At which strain along [0001] under uniaxial stress does the volume per atom of MgZnO2 (P3m1) come to 12.20 Å³, within 0.01 Å³? Calculations with PBE, carried out in VASP, are used to answer this. Calculations can be carried out only at the following settings: -1.6, -0.8, 0, +0.8 and +1.6 %.

Starting at 0 %, the calculation gives 12.28 Å³.

With the value too high, the choice of the next setting follows from physics: stretching a crystal usually gives it more volume. The run at −1.6 % gives 12.20 Å³.

This is within the tolerance, and the search ends here.